The question: at which thickness of a hydrogen-capped film with (10-10) faces does the minimum direct gap of Ge3Sn (P-3m1) reach 1.389 eV, within 0.050 eV? Calculations with r2SCAN in the unnamed code answer it. Only the settings 3.6, 7.2, 10.8 and 14.4 Å are open to us.

The first run, at 10.8 Å, gives 0.516 eV.

Too low so far. We cannot yet tell which way to move. The second run, at 3.6 Å, yields 1.383 eV. That result is close enough to the target of 1.389 eV. The search stops here.